The question here is the pressure at which TiO2 (I4_1/amd) attains a Grüneisen parameter of 0.83, within 0.01, and it is answered by calculations with PBEsol in VASP. Runs could be performed at 0, 2.5, 5 and 7.5 GPa and at no other settings.

A first calculation at 0 GPa gives 1.00.

With the first run placed at the extreme end of the range and its result too high, the search could only move in one direction. 5 GPa was therefore tried next, giving 0.83. Since this is within the tolerance of the target value, the search was complete after two runs.